Problem: at which share of Te replaced by S does the mean nearest-neighbour distance of Mg3CdTe3Se (Pmm2) reach 2.70 Å, within 0.01 Å? We answer this with PET-MAD-S 1.6 calculations in UPET. Calculations are available only at the following settings: 0, 33.3, 66.7 and 100 %.

A first calculation at 66.7 % returns 2.54 Å. This is too low. With one point we cannot tell which way to go, so a second run is made at 33.3 %. It gives 2.61 Å. That step went the right way but not far enough, so the next run is at 0 %, further on. It gives 2.70 Å. That value lies close enough to the target of 2.70 Å, and the search stops after three runs.

The table below lists every run described above, in the order in which it was made.

| share replaced (%) | mean nearest-neighbour distance (Å) |
|---|---|
| 66.7 | 2.54 |
| 33.3 | 2.61 |
| 0 | 2.70 |